## Identifying a crystal of suitable band gap among crystals that contain oxygen

This section searches 11 crystals that contain oxygen for a band gap of 5.50 eV, with a tolerance of 0.20 eV. Each candidate is calculated in turn with revPBE+D3(BJ) using CP2K. The crystal structures used in these calculations had previously been relaxed with PBEsol.

For all candidates, the mean atomic mass is already available, as listed below.

```
candidate   structure  mean atomic mass (u)
MgAl2O4        spinel                    20
GeTe2O6        P2_1/c                    47
AlGa3O6            Cm                    33
Na2Cu2TeO6       C2/m                    36
SiO2           P3_221                    20
CdCu3O4            Pm                    46
Si2Bi3PO14         P1                    47
Ga2O3            C2/m                    37
Al3Cu2AgO6       C2/m                    34
ZnSnO3            R-3                    46
ZnGa4CdO8       F-43m                    42
```

Among crystals that contain oxygen, a higher mean atomic mass mostly goes with a smaller value of band gap, according to earlier results. The search makes use of this.

First, AlGa3O6 is calculated, giving a band gap of 2.80 eV. This result is too low, so the next candidate has a lower mean atomic mass: MgAl2O4, with 20 u. It gives 5.38 eV. With this result the search for a crystal matching 5.50 eV is complete.